Finding the pressure that gives TiRuBi2O6 (R-3m) a chosen volume per atom

Let us ask at what pressure the volume per atom of TiRuBi2O6 (R-3m) equals 12.386 Å³, allowing a tolerance of 0.020 Å³. The answer comes from calculations with MACE-MPA-0+D3(BJ), made in MACE. We are restricted to the settings 0, 1.5, 3 and 4.5 GPa, since these are the only ones for which calculations can be run.

A first calculation at 0 GPa yields 12.780 Å³. It helps here to recall that pressure lowers the volume per atom. The value obtained so far is too high, so the next run uses 1.5 GPa, on the side this indicates, and yields 12.641 Å³. A straight line through the last two runs reaches the target at about 4.3 GPa. The nearest setting available is 4.5 GPa, which gives 12.396 Å³. This is close enough to the target, and no further run is needed.